The maximum zone-centre vibration frequency of InP (zinc blende) should reach 305.14 cm⁻¹, within 2.00 cm⁻¹. The share of In replaced by Ga needed for this is found from PBE calculations in Quantum ESPRESSO. Calculations are available only at the following settings: 0, 25, 50, 75 and 100 %.

A first run is made at 75 %. It gives 347.08 cm⁻¹. This is too high, and one run does not show which way to go. A second run at 50 % gives 331.12 cm⁻¹. A straight line through the last two runs reaches the target at about 9 %. The nearest available setting, 0 %, gives 306.47 cm⁻¹. With this value inside the tolerance, the search is complete after three runs.